Determination of the biaxial strain in the (001) plane that yields a target volume per atom in Hf2TiCN2 (Imm2)

The target is a volume per atom of 11.461 Å³ for Hf2TiCN2 (Imm2), within 0.020 Å³. The corresponding biaxial strain in the (001) plane is located by a sequence of PBEsol calculations in GPAW 26.7.0. Only the settings 0, +0.75, +1.5 and +2.25 % are accessible to the calculations.

The initial run is made at 0 % and yields 11.093 Å³. The current value is too low. It is known that stretching a crystal usually gives it more volume. The search therefore moves to +1.5 %, which yields 11.334 Å³. Linear estimation from the last two results places the target near +2.29 %. The closest setting available is +2.25 %, where the value is 11.458 Å³. The result is within the tolerance, so the search is complete after three runs.